Finding the biaxial strain in the (10-10) plane at which AlInO3 (R32) reaches a target strain normal to the plane

The strain normal to the plane of AlInO3 (R32) depends on the biaxial strain in the (10-10) plane. Runs with SevenNet-l3i5+D3(BJ) in SevenNet 0.13.0 are used to find where it comes to -0.801 %, within 0.200 %. Runs can only be done at -2, -1, +1 and +2 %. Nothing in between is available.

We start at -2 % and obtain 1.780 %. The value so far is too high. Since a crystal that is stretched in a plane usually gets thinner across it, the next run moves to +1 %, which gives -0.814 %. That is close enough to the target of -0.801 %, so the search stops here after two runs.